**Selection of a crystal with a given transverse speed of sound from crystals that contain titanium**

Among 10 crystals that contain titanium, one with a transverse speed of sound of 5.56 km/s ± 0.09 km/s is to be found. PET-OMAD-S calculations in UPET are made for one candidate at a time.

For reference, volume per atom is listed below for all candidates, taken from calculations made earlier.

```
candidate           volume per atom (Å³)
LuTi3N4 (Pm-3m)                   10.142
ScTi2N3 (Immm)                     9.797
Hf2TiSi6 (C222)                   15.189
TiSiO4 (F-43m)                    20.554
Ti2VC3 (P-3m1)                     9.456
Ti2O3 (R-3c)                      10.159
Hf2TiNb2N5 (I4mm)                 10.689
Ti5SeS3 (Cm)                      16.318
TiTaGe2 (R-3m)                    17.116
ZrHfTi2Si2Ge2 (Pm)                16.294
```

Among crystals that contain titanium, a larger volume per atom has mostly been found together with a lower transverse speed of sound in earlier results. The choice of the next candidate was guided by this. The search is started with LuTi3N4. Its transverse speed of sound is found to be 4.57 km/s. With the result below the target, Ti2VC3 is calculated next, as its volume per atom of 9.456 Å³ is smaller. This yields 5.51 km/s. This crystal matches the target of 5.56 km/s within the tolerance and is taken as the result of the search.